### Search over biaxial strain in the (001) plane for a target maximum zone-centre phonon frequency without LO shift of ScN (rock salt)

Which biaxial strain in the (001) plane gives ScN (rock salt) a maximum zone-centre phonon frequency without LO shift of 359 cm⁻¹, within 4 cm⁻¹? Runs with PBEsol in VASP settle it. Only 0, +1.5, +3 and +4.5 % are available as settings for the runs.

At 0 %, the first result is 305 cm⁻¹. Since the first run, at an extreme setting, came out too low, the search can only move in one direction. +1.5 % is next and yields 334 cm⁻¹. A straight line through the last two results points to roughly +2.8 %. We take +3 %, the nearest setting available, and get 359 cm⁻¹. The result is close enough to 359 cm⁻¹, and the search ends here.